**A survey of crystals of space group Pmmm that contain oxygen for a chosen bulk modulus**

Which of 9 crystals of space group Pmmm that contain oxygen has a bulk modulus of 207 GPa, within 3 GPa? The bulk modulus is determined for one candidate at a time with SevenNet 0.13.0 using SevenNet-0. Earlier calculations provide the mean nearest-neighbour distance for every candidate, as summarised below.

```
candidate   mean nearest-neighbour distance (Å)
BaSrZrNbO6                                2.240
BaSrTiNbO6                                2.191
HfSiGe2O8                                 1.885
Si2GeSnO8                                 1.848
TiSi2SnO8                                 1.846
BaSrHfNbO6                                2.238
SiGeO4                                    1.830
HfTaNb2O8                                 2.053
ZrGeO4                                    1.990
```

Among crystals of space group Pmmm that contain oxygen, earlier results indicate that a larger mean nearest-neighbour distance mostly goes together with a lower bulk modulus, which served as a guide in selecting the next candidate. The first candidate is SiGeO4, whose bulk modulus comes out as 253 GPa. As the result exceeds the target, the search turns to a crystal with a larger mean nearest-neighbour distance, namely HfTaNb2O8 (2.053 Å), and obtains 206 GPa. This value matches the target of 207 GPa within the tolerance, so this crystal is the one sought.